Aim of this series: pick out, from 9 crystals that contain silver, a crystal with a maximum zone-centre phonon frequency without LO shift of 229.1 cm⁻¹ within 5.0 cm⁻¹, calculating one candidate at a time with PET-OMat-S in UPET.

The mean atomic mass of each candidate was already known:

```
candidate    structure  mean atomic mass (u)
CuAgSb2          P-3m1                103.73
CuAg2Sn         Pmn2_1                 99.50
Cu2AgSn          F-43m                 88.42
CoAgSn2         Pmn2_1                101.06
AgMo              R-3m                101.91
Ni3Cu2AgSn2       Pmm2                 81.06
Co6NiAg          P-6m2                 65.02
AlNiAg            I4mm                 64.52
Cu2AgRh           P3m1                 84.47
```

The next candidate was chosen using earlier results for crystals that contain silver, in which a higher mean atomic mass mostly came with a lower maximum zone-centre phonon frequency without LO shift.

1. The search began with Co6NiAg. Result: 278.9 cm⁻¹.
2. Since the value was too high, the next candidate needed a higher mean atomic mass. Ni3Cu2AgSn2, at 81.06 u, was run and gave 226.7 cm⁻¹.

That matched the target of 229.1 cm⁻¹ within the tolerance, and the search among crystals stopped here.